Locating the strain along [1-100] under uniaxial stress at which GeBi2Te4 (R-3m) reached the desired density

Calculations with r2SCAN+rVV10 in the unnamed plane-wave code were made to find at which strain along [1-100] under uniaxial stress the density of GeBi2Te4 (R-3m) would come to 7.386 g/cm³, with a tolerance of 0.007 g/cm³. Calculations could be performed at -3.6, -2.4, -1.2 and 0 %, and at these settings alone.

Starting at 0 %, the calculation gave 7.306 g/cm³. So far the result had been too low. It is known that stretching a crystal usually lowers its density. The search therefore moved to -2.4 %, and this gave 7.373 g/cm³. Moving further in the same direction, to -3.6 %, gave 7.407 g/cm³, since the last step had not gone far enough. The search ended without success. Between the neighbouring settings -3.6 % and -2.4 % the result crossed the target of 7.386 g/cm³, but both values lay outside the tolerance. The nearer of the two was -2.4 %, at 7.373 g/cm³, and a straight line between them gave about -2.9 % for the target.